The search looks among 8 crystals that contain oxygen for one with a median optical transition energy of 10.3 eV, to within 0.1 eV. Candidates are calculated one after the other with SCAN in VASP. Earlier calculations give the minimum direct gap of each candidate, as listed below.

| candidate | structure | minimum direct gap (eV) |
|---|---|---|
| BaHfSb2O8 | P-3m1 | 3.1 |
| BaHfP2O8 | P-3m1 | 5.2 |
| SrCaSn2O6 | P4/mmm | 2.4 |
| Ba3PbO4 | Amm2 | 2.6 |
| BaHfN2O8 | P-3m1 | 3.7 |
| NaNbO3 | P4mm | 2.9 |
| BaHfAs2O8 | P-3m1 | 4.6 |
| Ba3SnO4 | Amm2 | 2.7 |

Earlier results for crystals that contain oxygen show that those with a larger minimum direct gap mostly have a higher median optical transition energy. This guides the choice of the next candidate.

The search starts with BaHfP2O8, whose median optical transition energy comes out as 11.9 eV. Since the value is too high, the search turns to a smaller minimum direct gap, choosing BaHfAs2O8 (4.6 eV). It gives 10.2 eV. With this result the target is met, and the search among the crystals is complete.